The following question is considered: at which thickness of a film with (11-20) faces is an ionisation energy of 5.77 eV obtained for MgZn3Te2S2 (P3m1), within 0.02 eV? It is answered by calculations with PBE in VASP 6.6.1. The settings open to calculation are restricted to 4.2, 6.3, 8.3 and 10.4 Å.

The first run, at 10.4 Å, gives 5.29 eV.

A value that is too low was obtained in the first run, which used the end point of the range of settings. The remaining settings all lie on one side of it, and 8.3 Å is taken next. It gives 5.47 eV.

A further step in the same direction is needed, and the run at 4.2 Å gives 5.76 eV.

This is within the tolerance, and the search ends.